This section finds, by PBE calculations in VASP 6.6.1, the biaxial strain in the (110) plane at which the strain normal to the plane of NaLaHf2O6 (I-42m) comes within 0.1 % of -1.1 %. Calculations are available only at -2, -1, +1 and +2 %.

Starting at +1 %, the value obtained is -0.6 %.
The result is too high. The next setting, +2 %, was taken on the side indicated by the fact that a crystal that is stretched in a plane usually gets thinner across it. It gave -1.1 %.
This meets the target within the tolerance. No further runs were made.